### Finding the pressure at which SiGe5 (P3m1) reaches a target lattice parameter c

For SiGe5 (P3m1), we look for the pressure that gives a lattice parameter c of 9.897 Å within 0.006 Å. Each run is a calculation with PBE in CP2K 2026.2. Calculations can be carried out only at the following settings: 0, 0.5, 1 and 1.5 GPa.

The first run, at 0 GPa, gives 9.908 Å. Because the current value is too high and pressure usually shortens the lattice parameters, the setting is moved accordingly. The run at 1 GPa gives 9.852 Å.

Between 0 GPa and 1 GPa the value passes the target. The setting 0.5 GPa in this interval is tried next and yields 9.877 Å. No available setting meets the tolerance. The target of 9.897 Å falls between the results for the neighbouring settings 0 GPa and 0.5 GPa, and the closest result is that of 0 GPa, namely 9.908 Å. Linear interpolation between the two places the target at about 0.18 GPa.